### Search among films with (110) faces that contain molybdenum for a target work function

The search concerns 10 films with (110) faces that contain molybdenum, of which one with a work function of 4.540 eV (within 0.030 eV) is wanted. Each work function is calculated separately with r2SCAN in VASP. Values of the mean nearest-neighbour distance, obtained in earlier calculations, are given for each candidate in the following table.

| candidate | crystal structure | film | mean nearest-neighbour distance (Å) |
|---|---|---|---|
| RuMoSi(110) | half-Heusler | 4.1 Å | 2.3657 |
| Pd8Mo(110) | I4/mmm | 11.6 Å | 2.6865 |
| W3Mo4(110) | C2/m | 4.3 Å | 2.4792 |
| ReMoTe2S2(110) | Imm2 | 5.0 Å | 2.4736 |
| Mo6C5(110) | C2/m | 4.4 Å | 2.0182 |
| WMoSi4(110) | P4/mmm | 6.8 Å | 2.5418 |
| WMo2(110) | I4/mmm | 8.9 Å | 2.6622 |
| NbMo(110) | CsCl type | 13.6 Å | 2.7443 |
| ZrAlMoN3(110) | I4mm | 4.3 Å | 2.0330 |
| W6Mo(110) | C2/m | 8.7 Å | 2.6274 |

For films with (110) faces that contain molybdenum, a larger mean nearest-neighbour distance has mostly been found together with a larger work function. The next candidate is chosen on this basis.

The first candidate is ZrAlMoN3(110), for which a work function of 2.943 eV is obtained. As the value is too low, NbMo(110) is calculated next, its mean nearest-neighbour distance being larger at 2.7443 Å. The result is 4.540 eV. The target is met by this crystal, so no further candidates are examined.